For Cs2PbO3 (Cmc2_1), the task is to find the pressure at which the volume per atom equals 23.120 Å³ to within 0.100 Å³. The runs below are TPSS calculations done in VASP. You may choose only among 0, 1, 2 and 4 GPa, since no other settings can be run.

A first calculation at 0 GPa yields 23.351 Å³. We know that pressure lowers the volume per atom. With the current value too high, this points to 2 GPa as the next setting, which gives 22.174 Å³. The target is bracketed by the runs at 0 GPa and 2 GPa. A run at 1 GPa, in between, gives 22.711 Å³. No available setting meets the tolerance. The neighbouring settings 0 GPa and 1 GPa give results on either side of 23.120 Å³, and of these 0 GPa comes closest with 23.351 Å³. Interpolating linearly between them, the target would be reached at about 0.4 GPa.